Among 12 crystals that contain tungsten, I looked for one with a minimum direct gap of 3.0 eV (within 0.1 eV), calculating candidates one by one with PBEsol in CP2K 2026.2. For each candidate, the formation energy from earlier calculations is as follows.

| candidate | structure | formation energy (eV/atom) |
|---|---|---|
| WSb2S6 | Aea2 | -0.2272 |
| WMo2TeO12 | Imm2 | -1.5733 |
| ZrCu2WO6 | R-3 | -1.9680 |
| BaWS4 | I4_1/a | -1.0457 |
| BaWO4 | I4_1/a | -2.7510 |
| BaW2O6 | C2/m | -2.4883 |
| WMoO6 | P42_12 | -2.0954 |
| Ba2MgWO6 | Fm-3m | -2.8843 |
| WSiGeO6 | P2 | -1.8240 |
| HfWN2O2 | Pc | -1.9807 |
| ScCuW2O8 | C2/c | -2.3463 |
| HfWO5 | Pm | -2.7762 |

Among crystals that contain tungsten, a higher formation energy has generally gone together with a smaller minimum direct gap in earlier results. The selection here is guided accordingly. The first candidate is WMoO6, with a calculated minimum direct gap of 0.5 eV. Since the result is below the target, I chose a crystal with a lower formation energy, namely Ba2MgWO6 (-2.8843 eV/atom), which gave 3.0 eV. With this result, the crystal sought has been found, after two runs.